Among 11 crystals of space group P-3m1, a crystal is sought whose transverse speed of sound is 1.79 km/s, to within 0.20 km/s. For this purpose the transverse speed of sound is calculated candidate by candidate with PET-OMat-S using UPET. Values of the volume per atom are available from earlier calculations for all candidates and are summarised in the following table.

```
candidate,volume per atom (Å³)
YInN2,13.889
Ti2RuC2N,9.914
Sc5FeN6,10.793
CaAl2C2,13.138
HfTa5C6,11.412
LiCrTe2,23.319
Zn2SnTe2Se,24.991
CoRh,12.688
Hg2PdPt3Te6,25.509
Ta2CrC3,10.432
NiAgSb2,20.892
```

The selection makes use of the observation, from earlier results for crystals of space group P-3m1, that a larger volume per atom is mostly accompanied by a lower transverse speed of sound.

The search begins with CaAl2C2, and its transverse speed of sound is found to be 5.92 km/s.

This result is too high, so a crystal with a larger volume per atom is taken next: Hg2PdPt3Te6, with a volume per atom of 25.509 Å³. It gives 1.39 km/s.

From a straight line through the two most recent results, a volume per atom of about 24.417 Å³ is expected to meet the target. The next candidate is Zn2SnTe2Se, whose volume per atom of 24.991 Å³ comes closest, and the result is 1.75 km/s.

This crystal is therefore the one that was sought, and the search ends.